Using PBEsol in GPAW 26.7.0, we search for the biaxial strain in the (0001) plane at which the maximum zone-centre phonon frequency without LO shift of MoP (WC type) equals 399 cm⁻¹ within 2 cm⁻¹. The available runs cover -2.4, -1.2, +1.2 and +2.4 %, and no other settings.

At +1.2 %, the first calculation gives 407 cm⁻¹. The value lies above the target, and one run alone does not show the direction. So we also calculate at -1.2 % and get 424 cm⁻¹. From a straight line through the last two points, the target should lie near +2.3 %. The closest setting we can use is +2.4 %, and there the result is 400 cm⁻¹. We are within the tolerance now, so the search stops here after three runs.